Which of these 12 crystals of two elements has a density of 7.06 g/cm³, within 0.50 g/cm³? To answer that, the candidates were calculated one at a time with PBE in VASP.

Before starting, we already had the mean atomic mass for all candidates, given in the following table.

| candidate | structure | mean atomic mass (u) |
|---|---|---|
| Os2Ge | P6/mmm | 151.0 |
| GeBr4 | I-43m | 78.4 |
| LiBe4 | P-6m2 | 8.6 |
| Sr4Er | Pm-3m | 103.5 |
| BC5 | P3m1 | 11.8 |
| B2P3 | P3m1 | 22.9 |
| HfTe4 | Im-3m | 137.8 |
| HfRe3 | Cu3Au type | 184.3 |
| AlGa | rock salt | 48.4 |
| Si7Ge | Cm | 33.7 |
| SnTe5 | F-43m | 126.1 |
| Si2O | I4/mmm | 24.1 |

For crystals of two elements, earlier results suggest a trend: the mean atomic mass and the density tend to rise together, so those with a higher mean atomic mass mostly have a higher density. This guides which one to pick.

1. The search begins with BC5. Its density is 3.26 g/cm³.
2. Too low, so the next choice is a crystal whose mean atomic mass is higher. That is AlGa, at 48.4 u, and it comes out at 4.13 g/cm³.
3. The last two results, joined by a straight line, reach the target at a mean atomic mass near 171.7 u. HfRe3 is the nearest remaining candidate, at 184.3 u, and comes out at 18.68 g/cm³.
4. A straight line through the last two results puts the target at a mean atomic mass of about 75.8 u. Of the crystals left, GeBr4 comes nearest (78.4 u), and it gives 2.46 g/cm³.
5. From a linear estimate based on the last two results, a mean atomic mass of about 108.4 u is needed. Among the remaining crystals Sr4Er, at 103.5 u, is nearest to that. It gives 3.33 g/cm³.
6. Since the value falls short, the next candidate is HfTe4, whose mean atomic mass of 137.8 u is higher. The result is 7.08 g/cm³.

This is close enough to the target of 7.06 g/cm³, so the search ends here, after six runs.